## Finding the strain along [001] under uniaxial stress that gives WMo5C6 (Amm2) a chosen mean nearest-neighbour distance

At which strain along [001] under uniaxial stress does WMo5C6 (Amm2) reach a mean nearest-neighbour distance of 2.179 Å, within 0.001 Å? We answer this with PBEsol calculations in VASP. We can run at -1.5, -1, -0.5 and 0 % only.

A first run at -1 % returns 2.175 Å. Next comes 0 %, chosen because stretching a crystal usually moves its atoms apart and the value so far is too low. This run gives 2.182 Å. A straight line through the last two runs reaches the target at about -0.43 %. The nearest available setting is -0.5 %, which gives 2.179 Å. The target of 2.179 Å is thus met within the tolerance after three runs.

Below is every run from this study, in chronological order.

| strain (%) | mean nearest-neighbour distance (Å) |
|---|---|
| -1 | 2.175 |
| 0 | 2.182 |
| -0.5 | 2.179 |